The aim is to find the biaxial strain in the (0001) plane at which Ru (hcp) has a Fermi velocity of 6.529 ×10⁵ m/s, within 0.020 ×10⁵ m/s. Each run is a PBEsol calculation in the unnamed plane-wave code. The choice of setting is restricted to 0, +1, +2 and +3 %.

Run 1, at +3 %: 6.309 ×10⁵ m/s. The value from the first run, taken at a range limit, is under the target. The search continues on the one open side with +2 %, which gives 6.425 ×10⁵ m/s. A linear estimate from the last two runs puts the target near +1.1 %. The next run is at +1 %, the closest setting available, and gives 6.538 ×10⁵ m/s. That meets the target of 6.529 ×10⁵ m/s. Search complete.